At which biaxial strain in the (0001) plane does the mean nearest-neighbour distance of NaCNO (R3m) reach 1.5318 Å, within 0.0006 Å? Calculations with SevenNet-0 in SevenNet 0.13.0 answer this. Calculations can be done at -2.4, -1.2, 0, +1.2 and +2.4 % and at no other setting.

Starting at +1.2 %, the result is 1.5282 Å. It is known that stretching a crystal usually moves its atoms apart. With the current value too low, the search continues at +2.4 %, which yields 1.5316 Å. This agrees with 1.5318 Å to within the tolerance, and the search is complete.